## How to search crystals of space group I-4m2 that contain selenium for a target minimum direct gap

Among 10 crystals of space group I-4m2 that contain selenium, we look for one whose minimum direct gap comes to 1.05 eV, allowing 0.06 eV either way. We calculate the minimum direct gap with PBE in FLEUR, one crystal at a time. The crystal structures used here were relaxed beforehand with a different method, PBEsol. Before we start, it helps to look at the known mean atomic mass of each candidate, listed below.

| candidate | mean atomic mass (u) |
|---|---|
| Hg2PbSeS2 | 125.25 |
| Zn2HgTe2Se | 110.92 |
| Mg2HgTe2Se | 97.23 |
| Cd3Se2S | 87.87 |
| Zn5Te3Se2 | 86.76 |
| Y2TeSe2 | 92.67 |
| MgZn2Se2S | 57.51 |
| Mg3Se2S | 43.82 |
| Zn2HgSe2S | 86.89 |
| ZnCd2Se3 | 87.85 |

Earlier calculations on crystals of space group I-4m2 that contain selenium show a trend that guides our choice: crystals of this kind with a higher mean atomic mass mostly have a smaller minimum direct gap. The first candidate is Zn2HgSe2S. Its minimum direct gap comes out as 0.48 eV. Since the value is too low, a crystal with a lower mean atomic mass is chosen next. This is MgZn2Se2S, with 57.51 u, and it gives 1.96 eV. The result is above the target. Moving to a higher mean atomic mass leads to Zn5Te3Se2, whose mean atomic mass is 86.76 u. The calculation gives 1.07 eV. That is within the tolerance, which means we have found the crystal we wanted.